Which of 9 crystals that contain zinc has a transverse speed of sound of 3.37 km/s, within 0.04 km/s? We calculate the transverse speed of sound with SevenNet-0 in SevenNet, one candidate at a time. We already know the mean atomic mass of all candidates, as the following table shows.

```
candidate            mean atomic mass (u)
ZnGeN2 (R3m)                        41.51
ZrZn2 (cubic Laves)                 73.99
Li2ZnSnS4 (I-4)                     40.78
Zn4CdS5 (I-4m2)                     53.42
Mg2ZnCd3O6 (Cm)                     45.60
MgZnCdO3 (P3m1)                     41.68
HfZn3AlGa2 (C2/m)                   77.29
Zn3CdHgS5 (R3m)                     66.94
Zn4Sn4Sb2AsP5 (P1)                  75.60
```

When choosing among crystals that contain zinc, it helps that a higher mean atomic mass has mostly gone with a lower transverse speed of sound in earlier results for such crystals. We let this guide the search. Our first calculation is for ZrZn2, with a result of 1.99 km/s. The result is below the target. We therefore move to a lower mean atomic mass and try ZnGeN2 (41.51 u), which gives 3.39 km/s. So this crystal is the one we were searching for, and we can stop here.